Goal: an electronic permittivity of 3.2, within 0.1, among 10 crystals that contain caesium. Candidates are calculated singly with r2SCAN in the unnamed plane-wave code.

Table: minimum direct gap for each candidate, taken from earlier calculations.

```
candidate          structure  minimum direct gap (eV)
Cs2SnF6                Fm-3m                      6.8
CsKTl2O2                 P-1                      1.8
CsRbPb2Br6            Pmn2_1                      3.4
CsF                rock salt                      6.2
CsPH2O4               P2_1/m                      6.1
CsRbPb2Cl6            Pmn2_1                      3.9
CsCdF3      cubic perovskite                      5.4
Cs2O                    R-3m                      1.9
CsBa2AsBr2             P-6m2                      1.4
CsCaF3      cubic perovskite                      8.1
```

Among crystals that contain caesium, a larger minimum direct gap mostly goes with a lower electronic permittivity, as earlier results show. The search uses this to pick candidates.

We start with CsPH2O4 and obtain 2.3. The value falls short of the target. A crystal with a smaller minimum direct gap is next, CsRbPb2Cl6 with 3.9 eV, and it gives 3.2. That meets the tolerance. The search ends here after two runs.